**Tuning the mean nearest-neighbour distance of BaAg2GeS4 (I-42m) through the share of S replaced by Se**

The question was what share of S replaced by Se brings the mean nearest-neighbour distance of BaAg2GeS4 (I-42m) to 2.4748 Å, give or take 0.0040 Å. I searched for the answer with SevenNet-l3i5 in SevenNet 0.13.0. Of all the settings, only 0, 25, 50, 75 and 100 % are open to me for runs.

The first calculation was at 75 %. It came out at 2.5307 Å. That is too high, and from one run I couldn't tell which way to go, so I tried 100 % next. It gave 2.6039 Å.

The last two runs, joined by a straight line, point to about 56 %. I went with 50 %, the closest I could do, which gave 2.5231 Å. A straight line through the last two runs reaches the target at about 20 %. The nearest setting I could use was 25 %, and it gave 2.4766 Å. This meets the target of 2.4748 Å within the tolerance, and I ended the search after four runs.